Which of these 12 crystals that contain tin has an elastic constant C44 of 22.18 GPa, within 2.00 GPa? I calculated the elastic constant C44 with SevenNet-0 in SevenNet, one candidate at a time.

I collected the mean nearest-neighbour distance of the candidates from earlier calculations in this table:

| candidate | mean nearest-neighbour distance (Å) |
|---|---|
| MgCdSn2O6 (R3) | 2.086 |
| Mg4GeSnO8 (P3m1) | 1.926 |
| Ba3TaSn2O9 (P4/mmm) | 2.243 |
| Si4GeSn3 (R3) | 2.515 |
| GeSn (zinc blende) | 2.691 |
| Zr3Sn3N8 (R-3m) | 2.144 |
| La2SnPbO6 (R-3) | 2.209 |
| KSn2 (cubic Laves) | 3.447 |
| Si3Sn (R3m) | 2.412 |
| NiAu2Sn3 (R-3c) | 2.730 |
| CaSnSO2 (P4/mmm) | 2.301 |
| Mg2SiSnO6 (R3) | 1.901 |

The choice follows a trend seen earlier among crystals that contain tin, where a larger mean nearest-neighbour distance mostly goes with a lower elastic constant C44.

I began with Si4GeSn3 and got 16.03 GPa. To bring the value up I chose Si3Sn, with a smaller mean nearest-neighbour distance (2.412 Å). It gives 21.79 GPa. This is the crystal I was looking for, so the search ends here.